In this protocol the thickness of a film with (110) faces is varied until the electron affinity of MgSiN2 (I-42d), calculated with HSE06@PBE in GPAW 26.7.0, matches 2.37 eV within 0.02 eV. The crystal structures were taken from an earlier relaxation with PBEsol. Only the settings 4.9, 8.1, 11.4 and 14.7 Å are admissible in the runs, which means that the search proceeds over these values alone.

We begin at 4.9 Å, where the calculation yields 2.63 eV. With the first run placed at the outermost setting and its result above the target, every remaining candidate lies on one side. The next step is 8.1 Å, and it gives 2.38 eV. The target of 2.37 eV is thus met within the tolerance, which concludes the search.